Goal: a density of 8.1 g/cm³, within 0.2 g/cm³. Candidates: 11 crystals of space group P4/nmm. Method: LDA in ABINIT, one candidate per run. The candidates and their known mean atomic mass are listed here.

| candidate | mean atomic mass (u) |
|---|---|
| ZrSnTe | 113 |
| InBi | 162 |
| PbO | 112 |
| BiClO | 87 |
| LaN | 76 |
| SnO | 67 |
| Ta2Se | 147 |
| BiBrO | 102 |
| TiSe | 63 |
| WO3 | 58 |
| BaBrF | 79 |

For crystals of space group P4/nmm, those with a higher mean atomic mass mostly have a higher density. This guides the choice. We begin with WO3 and get 7.1 g/cm³. Below the target. The next candidate, SnO, has a higher mean atomic mass of 67 u. It gives 6.8 g/cm³. SnO went the wrong way, against the rule of thumb. The mean atomic mass alone does not decide the result. We continue. For BiClO, chosen for its higher mean atomic mass of 87 u after a result that was too low, the calculation gives 8.1 g/cm³. This crystal fits. The search stops here.